For LiAl (Fd-3m), I want to know at which biaxial strain in the (111) plane the in-plane stress equals 1.334 GPa to within 0.300 GPa. I run GPAW with r2SCAN at a series of settings to find out. For this question I am limited to the settings -2, -1, +1 and +2 %, and I cannot place runs between them.

I started at -1 %, which gives -1.412 GPa. The value so far was too low. Since more stretching needs more tensile stress, I moved to +1 %, on the side this points to, and obtained 1.279 GPa. Since this is within the tolerance, no further runs were needed.